# Setting the strain normal to the plane of Na2TiMoO6 (R3) by varying the biaxial strain in the (0001) plane

At which biaxial strain in the (0001) plane does the strain normal to the plane of Na2TiMoO6 (R3) come to 1.197 %, within 0.200 %? This is determined with LDA in CP2K. No settings other than -3, -1.5, +1.5 and +3 % were considered in the runs.

Starting at -3 %, a value of 2.399 % is obtained. It is known that a crystal that is stretched in a plane usually gets thinner across it. As the current value is too high, +1.5 % is run next and gives -0.923 %.

A straight line through the last two runs reaches the target at about -1.4 %. The nearest available setting, -1.5 %, gives 1.103 %. With this, the tolerance is satisfied. In total, three runs were made.